Which of 9 crystals of three elements has a minimum direct gap of 3.246 eV, within 0.200 eV? The minimum direct gap is calculated with PBE+D3 in GPAW 26.7.0, one candidate at a time. Structure relaxation was done separately, with r2SCAN, ahead of the calculations reported here. The mean atomic mass of each candidate is already known and is listed below.

\begin{tabular}{lrr}
\hline
candidate & structure & mean atomic mass (u) \\
\hline
MgCd5S6 & Cm & 65 \\
LiCuCl2 & R-3m & 35 \\
MgZn2O3 & Imm2 & 34 \\
AlPO4 & P3\_121 & 20 \\
AlCuO2 & P6\_3/mmc & 31 \\
BPO4 & I-4 & 18 \\
SnSiO4 & Pmma & 35 \\
SiGeO4 & C222\_1 & 27 \\
MgSnAs2 & I-42d & 73 \\
\hline
\end{tabular}

In earlier results for crystals of three elements, a smaller minimum direct gap mostly came with a higher mean atomic mass, so the mean atomic mass serves as a guide.

1. For the first candidate, SiGeO4, the calculated minimum direct gap is 4.509 eV.
2. The result is above the target. Moving to a higher mean atomic mass, we try LiCuCl2 (35 u), which gives 1.746 eV.
3. A linear estimate from the last two results points to a mean atomic mass of about 31 u. The closest remaining candidate is AlCuO2 (31 u), which gives 2.725 eV.

The results so far, together with the search rule, narrow the wanted mean atomic mass to between 27 u and 31 u. Unfortunately, no candidate left to try falls there, so the search ends here. The closest value we saw was 2.725 eV, for AlCuO2.